Calculations with r2SCAN in the unnamed code are used to find, among 12 crystals of space group P6/mmm that contain boron, one whose mean nearest-neighbour distance is 2.1880 Å within 0.0200 Å. Candidates are taken one at a time.

Each candidate is listed below together with its mean atomic mass, which is already known.

| candidate | mean atomic mass (u) |
|---|---|
| LaRh3B2 | 78.2 |
| NbB2 | 38.2 |
| LaLuRh6B4 | 81.2 |
| VB2 | 24.2 |
| CaPt6B2 | 136.9 |
| TaB2 | 67.5 |
| ZrCo3B2 | 48.3 |
| AlB2 | 16.2 |
| ScB2 | 22.2 |
| CeYCo6B4 | 52.2 |
| MnB2 | 25.5 |
| LaRu3B2 | 77.3 |

Earlier results for crystals of space group P6/mmm that contain boron show that those with a higher mean atomic mass mostly have a larger mean nearest-neighbour distance. This trend, which holds for crystals of space group P6/mmm that contain boron, guides the choice of candidates.

1. The first candidate is CeYCo6B4, with a mean nearest-neighbour distance of 2.2092 Å.
2. The result is above the target, which points to a crystal with a lower mean atomic mass. ZrCo3B2, whose mean atomic mass is 48.3 u, gives 2.1748 Å.

The search therefore ends here, after two runs, with this crystal as the answer.